This search looked for the biaxial strain in its plane that brought the minimum direct gap of Al5InTe3Se3 (single layer) to 1.96 eV, with a tolerance of 0.02 eV, using r2SCAN in GPAW 26.7.0. Calculations could be carried out only at 0, +1, +2 and +4 %.

The search began at 0 %, which gave 2.12 eV.

A value that was too high came from the first run, which had used the setting at the end of the range. The search therefore continued with +1 % on the only side left, and this run gave 2.04 eV.

A straight line through the last two runs reached the target at about +2.0 %. The nearest setting available was +2 %, which gave 1.96 eV.

This was within the tolerance of the target, and the search ended after three runs.